**Searching crystals that contain vanadium for a target effective electron mass**

To determine which of 8 crystals that contain vanadium has an effective electron mass of 1.09 mₑ (tolerance 0.06 mₑ), successive LAK calculations were performed in VASP 6.6.1, one candidate at a time. Prior calculations have established the band gap of all the candidates, and we summarise them as follows.

| candidate | structure | band gap (eV) |
|---|---|---|
| NbVIn2O8 | P2 | 2.4 |
| V2WO8 | Cmm2 | 1.4 |
| Li2VCuS4 | P-42m | 1.5 |
| V2O5 | Pmmn | 2.0 |
| VPO5 | C2/c | 1.5 |
| V4WMoO16 | C2 | 1.3 |
| V2MoO8 | Cmm2 | 1.2 |
| Li3VS4 | P-43m | 2.3 |

For crystals that contain vanadium, previous calculations indicate that those with a larger band gap mostly also have a larger effective electron mass, and the next candidate was chosen on this basis.

The search started with Li3VS4, yielding 2.27 mₑ.

With the result above the target, the search moved to VPO5, whose band gap is smaller at 1.5 eV, and obtained 1.05 mₑ.

As the value lies within the tolerance, this is the crystal sought, found after two runs.